For TiTaSiGe (Pmmn), we seek the biaxial strain in the (100) plane giving a density of 8.604 g/cm³, with a tolerance of 0.020 g/cm³, from r2SCAN calculations carried out in VASP. Calculations are available only at -1.2, 0, +1.2 and +2.4 %.

Starting at 0 %, we obtain 8.719 g/cm³. The value so far is too high. Since stretching a crystal usually lowers its density, the next run used +2.4 %, which gave 8.491 g/cm³. Drawing a straight line through the last two results gives about +1.2 % for the target. At +1.2 %, the nearest setting available, the result is 8.601 g/cm³. The target of 8.604 g/cm³ is thus met within the tolerance, and the search stops here.